The question is which of 10 crystals that contain silicon has a Young's modulus of 360.1 GPa, within 10.0 GPa. The Young's modulus is calculated with rigid-ion Morse in LAMMPS, one candidate after the other.

The following table gives the known mean nearest-neighbour distance of the candidates. All values are from earlier calculations.

```
candidate           mean nearest-neighbour distance (Å)
Mg3ZnSi2O8 (P-3m1)                                 1.75
Al2SiO5 (P-1)                                      1.70
Mg2ZnSiO5 (Cmme)                                   1.79
TiSiO4 (Fmmm)                                      1.66
ZrSiGe2O8 (Cmm2)                                   1.86
SiO2 (P3_121)                                      1.59
SiGe2SnO8 (P2)                                     1.79
SnSiO4 (Pmma)                                      1.71
Zr2SiSnO8 (Cmm2)                                   1.95
SiO2 (R32)                                         1.60
```

In earlier results for crystals that contain silicon, the mean nearest-neighbour distance and the Young's modulus mostly rise together. A larger mean nearest-neighbour distance points to a higher Young's modulus. This guides the search.

1. The first candidate is SiO2 (R32). Its Young's modulus comes out as 62.8 GPa.
2. The result is below the target. Next is ZrSiGe2O8, whose mean nearest-neighbour distance is larger, at 1.86 Å. It gives 364.5 GPa.

The search is complete. This is the crystal it was looking for.